We determine the pressure at which the maximum zone-centre phonon frequency without LO shift of SiO2 (P3_121) reaches 1119.62 cm⁻¹ within 0.50 cm⁻¹, using PBE calculations in VASP. Runs are available at 0, 3, 6 and 12 GPa and at no intermediate values.

At 12 GPa, the initial calculation yields 1118.27 cm⁻¹. An initial calculation at the limit of the range gave a value below the target. Only settings in one direction are therefore left, and 6 GPa follows with 1120.54 cm⁻¹. Since neither 6 GPa nor 12 GPa gives a result within the tolerance, no setting is found, even though these neighbours bracket the target of 1119.62 cm⁻¹. The closest is 6 GPa, at 1120.54 cm⁻¹. By linear interpolation, the target corresponds to about 8.4 GPa.